This search determines the thickness of a film with (10-10) faces that gives MgTe (NiAs type) a minimum direct gap of 2.356 eV within 0.030 eV. Each run is an HSE06 calculation in VASP. The crystal structures were relaxed with r2SCAN before these calculations. The available settings are limited to 7.2, 10.9, 14.5 and 18.1 Å.

At 7.2 Å, the first calculation gives 2.599 eV. The first run used the setting at one end of the range. Its value was too high. Only settings on one side are left, so 14.5 Å is next. It gives 2.208 eV. Runs at 7.2 Å and 14.5 Å lie on either side of the target, so 10.9 Å is tried in between, giving 2.360 eV. The result lies close enough to the target of 2.356 eV, so no further run is needed.